This section records a search for the biaxial strain in the (001) plane at which the volume per atom of AlGa3Bi2As2 (Pm) equals 27.57 Å³ to within 0.08 Å³. All runs used PBE in GPAW. I can only run the calculation at the following settings: -2, -1, 0, +1 and +2 %.

A first calculation at +2 % gives 29.21 Å³. The current value is too high. From physics, stretching a crystal usually gives it more volume. The next setting is therefore +1 %, and there the value is 28.79 Å³.

Drawing a straight line through the last two points puts the target at about -1.9 %. At -2 %, the closest available setting, the result is 27.58 Å³. The result meets the target of 27.57 Å³ within the tolerance, so the search ends after three runs.